Calculations with r2SCAN in VASP 6.6.1 are used to find out at which pressure the lattice parameter c of GaInCu2S4 (I-42m) equals 10.5749 Å, to within 0.0100 Å. Calculations are possible at 0, 1.5, 3, 4.5 and 6 GPa. Settings in between these values are not covered.

The search starts at 3 GPa, where the result is 10.6327 Å.

So far the value is too high. It is known that pressure usually shortens the lattice parameters, and this points to 6 GPa as the next setting. The run there returns 10.5133 Å.

A straight line through the last two runs reaches the target at about 4.5 GPa. The nearest available setting is 4.5 GPa, which gives 10.5732 Å.

The search is complete after three runs, because this value is within the tolerance.